## Searching among crystals that contain arsenic for a wanted formation energy

Which of 13 crystals that contain arsenic has a formation energy of -0.2449 eV/atom, within 0.0500 eV/atom? To find out, I calculated the formation energy for one candidate at a time. I used PBE+D4 in CP2K. For all candidates, the mean atomic mass is already available. The following table lists it.

```json
[
  {"candidate": "Al3AsN2 (Imm2)", "mean atomic mass (u)": 31},
  {"candidate": "AlGa2SbAs2 (Imm2)", "mean atomic mass (u)": 73},
  {"candidate": "Al2AsP (P-4m2)", "mean atomic mass (u)": 40},
  {"candidate": "Al2BSb2As (P3m1)", "mean atomic mass (u)": 64},
  {"candidate": "Ca4Cd4AsP3Cl4 (P-6m2)", "mean atomic mass (u)": 57},
  {"candidate": "In3SbAs2 (I-4m2)", "mean atomic mass (u)": 103},
  {"candidate": "Ga3AsP2 (I-4m2)", "mean atomic mass (u)": 58},
  {"candidate": "Al3Ga2InAs6 (Cm)", "mean atomic mass (u)": 65},
  {"candidate": "Ga5In2Sb5As2 (Cm)", "mean atomic mass (u)": 95},
  {"candidate": "InBSbAs (Pmm2)", "mean atomic mass (u)": 81},
  {"candidate": "Ca4Cd4As3PCl4 (P-6m2)", "mean atomic mass (u)": 63},
  {"candidate": "Al2In2BiSbAs2 (Pmm2)", "mean atomic mass (u)": 96},
  {"candidate": "AlGa2In3As6 (P31m)", "mean atomic mass (u)": 80}
]
```

Among crystals that contain arsenic, a higher mean atomic mass mostly goes with a higher formation energy. This is known from earlier results. It helps us choose the next candidate. The first crystal to be calculated is InBSbAs. It gives 0.3163 eV/atom. This is too high. The next choice is Ca4Cd4AsP3Cl4, which has a lower mean atomic mass of 57 u. Its result is -1.0920 eV/atom. The last two results define a straight line. On this line, the target lies at a mean atomic mass of about 71 u. The next candidate is AlGa2SbAs2, with 73 u. It gives -0.2322 eV/atom. This crystal meets the target. No further candidates need to be checked.